### Which of the crystals of space group R-3m that contain gold has the wanted mean nearest-neighbour distance

Which of 15 crystals of space group R-3m that contain gold has a mean nearest-neighbour distance of 2.6786 Å, within 0.0200 Å? The mean nearest-neighbour distance is calculated with PBE in GPAW, one candidate at a time.

Before any calculation, the mean atomic mass of every candidate is at hand:

\begin{tabular}{lr}
\hline
candidate & mean atomic mass (u) \\
\hline
Cd2Ag4AuPd & 119.96 \\
La2AgAu4Pb & 172.60 \\
K3Au3Sb2 & 118.97 \\
Rb4Au7Sn2 & 150.62 \\
AgAu & 152.42 \\
Ca4Au2PbBi & 121.30 \\
Na3Au3Sb2 & 112.92 \\
Rb3Au3Sb2 & 136.35 \\
AuSbS2 & 95.71 \\
In4CoAu & 119.20 \\
Cu3Au3Sn2 & 127.37 \\
La2AgAu4Sn & 161.53 \\
CsAuF2 & 91.97 \\
TlAuO2 & 108.34 \\
La2AlAgAu4 & 150.07 \\
\hline
\end{tabular}

Earlier results for crystals of space group R-3m that contain gold show a pattern. Those with a higher mean atomic mass mostly have a larger mean nearest-neighbour distance. That helps steer the search.

We start with La2AgAu4Pb. The calculation gives 3.0711 Å. The result is too high. The next pick is Cu3Au3Sn2, with a lower mean atomic mass of 127.37 u. It returns 2.7718 Å. The last two results define a straight line. It reaches the target at a mean atomic mass of roughly 113.29 u. Na3Au3Sb2, at 112.92 u, is the nearest candidate left, and it gives 2.9683 Å. With Na3Au3Sb2, the value went the wrong way. The mean atomic mass clearly does not tell the whole story. We continue. We are above the target. So we look for a lower mean atomic mass. CsAuF2, at 91.97 u, gives 2.6918 Å. That makes this crystal the answer. It took four runs to find it.